This search looks for the biaxial strain in the (0001) plane at which the band gap of LiScS2 (P3m1) comes to 0.699 eV, to within 0.010 eV. vdW-DF-cx calculations, run in SIESTA. Structures were relaxed beforehand with PBE+D3(BJ). Only 0, +0.5, +1 and +1.5 % are open for calculation.

The starting run, at +1.5 %, yields 0.867 eV.

Too high on the first run, which already used an extreme setting. The search can only continue on the opposite side. +0.5 % gives 0.704 eV.

This result is close enough to 0.699 eV, and the search ends.